To identify which of 11 crystals of three elements has a maximum zone-centre phonon frequency without LO shift of 217.37 cm⁻¹ within 20.00 cm⁻¹, we calculate the candidates one at a time with SevenNet-0+D3(BJ) in SevenNet 0.13.0.

The table below lists the bulk modulus of each candidate from earlier calculations.

| candidate | bulk modulus (GPa) |
|---|---|
| Ti5SiN8 (F-43m) | 243.0 |
| ZrHfI8 (P2) | 12.1 |
| AlGa4N5 (R3m) | 192.8 |
| Li3Cl2F (I4/mmm) | 33.7 |
| LuSbO4 (P2_12_12) | 159.2 |
| Zr2N2O (I4/mmm) | 132.2 |
| MgNb2O6 (P2_12_12) | 137.7 |
| Ga4TeSe3 (P3m1) | 28.7 |
| MgTiO3 (R3c) | 163.2 |
| Th2SeN2 (I4/mmm) | 88.6 |
| HfPtSe4 (P2/m) | 52.2 |

Earlier results for crystals of three elements show that those with a higher bulk modulus mostly have a higher maximum zone-centre phonon frequency without LO shift, and this trend guides the choice among the candidates.

Starting with Ti5SiN8, we find a maximum zone-centre phonon frequency without LO shift of 811.81 cm⁻¹.

Since the result is too high, the next candidate has a lower bulk modulus. For HfPtSe4 (52.2 GPa), we obtain 204.05 cm⁻¹.

This crystal therefore matches the target of 217.37 cm⁻¹, and the search stops after two runs.